# Finding the thickness of a film with (11-20) faces that gives GaAlN2 (P3m1) a chosen electron affinity

For GaAlN2 (P3m1), we look for the thickness of a film with (11-20) faces that gives an electron affinity of 3.656 eV, to within 0.010 eV. Each run is a PBE calculation in Quantum ESPRESSO 7.5. We can carry out runs at 4.8, 6.3, 7.9 and 9.5 Å and at no other settings.

The first run, at 9.5 Å, gives 3.568 eV.

An extreme setting was used first, and it produced a value below what we want. The search can only go one way from there. The next run, with 6.3 Å, gives 3.659 eV. That is close enough to the target of 3.656 eV, so we stop.